## Searching crystals that contain phosphorus for a target band gap

We look for a crystal with a band gap of 0.704 eV, give or take 0.070 eV, among 13 crystals that contain phosphorus. Each candidate is calculated in turn with rSCAN in VASP 6.6.1. The crystal structures had been relaxed with PBE before these calculations. Below are the candidates together with their known mean atomic mass.

| candidate | structure | mean atomic mass (u) |
|---|---|---|
| Al3PN2 | Cmc2_1 | 23.3 |
| Al2In3BP6 | Cm | 49.6 |
| Al2Ga3Sb3P2 | R3m | 69.0 |
| TaNbAsP | Imm2 | 94.9 |
| Al5As3P2 | R3m | 42.2 |
| AlGa2P2N | Cm | 40.4 |
| Al2Ga6P7N | Pm | 43.9 |
| Li2PdP2O7 | Imma | 24.5 |
| GaIn2P3 | C222_1 | 65.4 |
| AlGaPN | R3m | 35.4 |
| AgB3P3 | Pm | 33.3 |
| Cd2PCl | R-3m | 72.8 |
| GaIn4As4P | I4mm | 86.0 |

In crystals that contain phosphorus, as earlier results show, the band gap mostly decreases as the mean atomic mass becomes higher. This served as our guide in the search.

We start with TaNbAsP, which gives 0.000 eV.

The last result falls short, so we go to Cd2PCl, where the mean atomic mass is lower (72.8 u). The calculation gives 0.000 eV.

The result is below the target. We therefore pick Al2Ga6P7N, whose mean atomic mass is lower at 43.9 u, and obtain 1.043 eV.

A straight-line estimate through the latest two results gives a mean atomic mass of about 53.3 u. Of the candidates not yet calculated, Al2In3BP6 lies nearest, at 49.6 u, and yields 0.759 eV.

This crystal is the one the search was after. Finding it took four runs in total.